At which strain along [100] under uniaxial stress does Zr2Hf3TiN6 (Cm) have a density of 10.163 g/cm³, within 0.006 g/cm³? We answer this question with PBE calculations in VASP. Our runs are limited to the settings -1, -0.5, 0, +0.5 and +1 %.

We start at 0 % and obtain 10.194 g/cm³.

The current value is too high, and stretching a crystal usually lowers its density. The next setting is therefore +0.5 %. It returns 10.164 g/cm³.

Since the value is within the tolerance, the search ends.